Screening crystals that contain gallium for a target band gap

This section searches 11 crystals that contain gallium for one with a band gap of 0.57 eV, within 0.09 eV, calculating one candidate at a time with LDA in SIESTA 5.4.2. The crystal structures were relaxed with HSE06 before these calculations. The mean atomic mass, already known, is listed for each candidate below.

\begin{tabular}{lr}
\hline
candidate & mean atomic mass (u) \\
\hline
Li3AlGa2O6 (Cm) & 23.6 \\
Sc3Ga5N8 (I-4m2) & 37.2 \\
Ga3CuAs2Te2 (P-4m2) & 84.7 \\
AgGaS2 (P3m1) & 60.4 \\
ScGa3N4 (P-43m) & 38.8 \\
RbGaSbH (P3m1) & 69.5 \\
MgGa2SiAs4 (I-42m) & 61.4 \\
Ga2O3 (Pbcn) & 37.5 \\
GaCuTe2 (I-42d) & 97.1 \\
Sc3Ga3WO12 (R3) & 37.9 \\
GaCd2CuS4 (I-42m) & 60.8 \\
\hline
\end{tabular}

Among crystals that contain gallium, a higher mean atomic mass has mostly gone with a smaller band gap in earlier results, and the search uses this as a guide.

1. Starting with ScGa3N4, the calculation gives 2.46 eV.
2. The next candidate, Ga3CuAs2Te2, has a higher mean atomic mass (84.7 u), as the last result was too high. It gives 0.00 eV.
3. From a linear estimate through the last two results, the target lies near a mean atomic mass of 74.1 u. The closest remaining candidate is RbGaSbH, at 69.5 u, which gives 0.54 eV.

Since the result falls within the tolerance of the target, this crystal is the answer and the search ends.